There are 10 crystals of space group P4/mmm to choose from, and the goal is a maximum atomic spin moment of 1.39 μB within 0.20 μB. Candidates are calculated in turn with HSE06 in the unnamed code.

Earlier calculations already provide the density of states near the Fermi level of all candidates:

| candidate | DOS within 0.2 eV of the Fermi level (states/eV per atom) |
|---|---|
| HfNbV2N4 | 0.3 |
| NiPt | 0.4 |
| TiAlCu2 | 0.4 |
| Gd4BiSbC4 | 0.3 |
| TiAlAg2 | 0.4 |
| SrYFe2O5 | 0.0 |
| Gd4BiSbO4 | 0.1 |
| CaYFe2O5 | 0.0 |
| Al4CoNi3 | 0.2 |
| BaYFe2O5 | 0.1 |

For crystals of space group P4/mmm, earlier results link a higher density of states near the Fermi level to a smaller maximum atomic spin moment in most cases. This is used to pick the next candidate.

1. For HfNbV2N4, the first candidate, the result is 1.83 μB.
2. To bring the value down, the next candidate has a higher density of states near the Fermi level: NiPt (0.4 states/eV per atom). The result is 1.29 μB.

With this result inside the tolerance, the search is complete after two runs.